To find which of 12 crystals of space group P-1 reaches a Debye temperature of 287.27 K (within 9.00 K), I calculated candidates one after the other using PET-MAD-S 1.6 in UPET 0.3.1.

From calculations done before, the volume per atom of each candidate is as follows:

\begin{tabular}{lr}
\hline
candidate & volume per atom (Å³) \\
\hline
LuAgSb4O12 & 13.7 \\
V2GaInO8 & 10.5 \\
VCdBiO6 & 13.3 \\
RbKAs2F12 & 14.4 \\
KTlAs2F12 & 14.5 \\
HfNF & 13.5 \\
AgGeF6 & 13.1 \\
TaVS5 & 19.0 \\
TaVSe5 & 22.1 \\
VCdAsO6 & 12.0 \\
TiWMoSnS8 & 20.5 \\
Sn2Sb2Te5 & 34.3 \\
\hline
\end{tabular}

For crystals of space group P-1, previous results suggest that the volume per atom and the Debye temperature mostly move in opposite directions. Candidates with a larger volume per atom should therefore have a lower Debye temperature, and I chose on that basis. The first candidate was TiWMoSnS8, and its Debye temperature came out as 300.81 K. The value was above the target. Going to a larger volume per atom meant TaVSe5, at 22.1 Å³, which gave 292.06 K. This one fits, and the search ended after two runs.